Search for the strain along [1-100] under uniaxial stress that brings the uniaxial stress of Ga3InS4 (P3m1) to −1.56 GPa, within 0.30 GPa. The values are calculated with LDA in SIESTA. Only the following settings are available: -3, -1.5, +1.5 and +3 %.

At −3 %, the first run gives −2.97 GPa.

Because more stretching needs more tensile stress and the current value is too low, the next setting to try is +1.5 %. This yields 1.40 GPa.

By a linear estimate the target lies near −1.5 %. The nearest setting available is −1.5 %. Result: −1.46 GPa.

The target was −1.56 GPa. This result is within the tolerance, so the search ends.